**Which of the crystals of space group P-6m2 that contain selenium reaches a given formation energy**

The runs below search 12 crystals of space group P-6m2 that contain selenium for one whose formation energy is -1.75 eV/atom, allowing 0.09 eV/atom either way. Each run covers one candidate and uses PBEsol in SIESTA. Previous calculations provide the mean nearest-neighbour distance of each candidate. They are summarised in the table below.

```json
[
  {"candidate": "Na4SrSeC", "mean nearest-neighbour distance (Å)": 2.80},
  {"candidate": "Cu2TeSe", "mean nearest-neighbour distance (Å)": 2.59},
  {"candidate": "Sr3Te2Se", "mean nearest-neighbour distance (Å)": 3.23},
  {"candidate": "Ca3Te2Se", "mean nearest-neighbour distance (Å)": 3.07},
  {"candidate": "Ca3SeS2", "mean nearest-neighbour distance (Å)": 2.85},
  {"candidate": "Ba3SeS2", "mean nearest-neighbour distance (Å)": 3.19},
  {"candidate": "Ni2TeSe", "mean nearest-neighbour distance (Å)": 2.52},
  {"candidate": "Mg2TeSe", "mean nearest-neighbour distance (Å)": 2.84},
  {"candidate": "Cd3Te2Se", "mean nearest-neighbour distance (Å)": 2.92},
  {"candidate": "Ba3Te2Se", "mean nearest-neighbour distance (Å)": 3.40},
  {"candidate": "Pb4Se3S", "mean nearest-neighbour distance (Å)": 2.96},
  {"candidate": "Li6SeC", "mean nearest-neighbour distance (Å)": 2.20}
]
```

Within crystals of space group P-6m2 that contain selenium, previous results show an opposite trend between the two properties: as the mean nearest-neighbour distance increases, the formation energy mostly decreases. The next candidate is chosen with this in mind. Mg2TeSe is calculated first, with a result of -1.05 eV/atom. The last result is too high, so a crystal with a larger mean nearest-neighbour distance is next: Ca3Te2Se, whose mean nearest-neighbour distance is 3.07 Å. It gives -1.76 eV/atom. This crystal fits the search, and no further candidates are needed.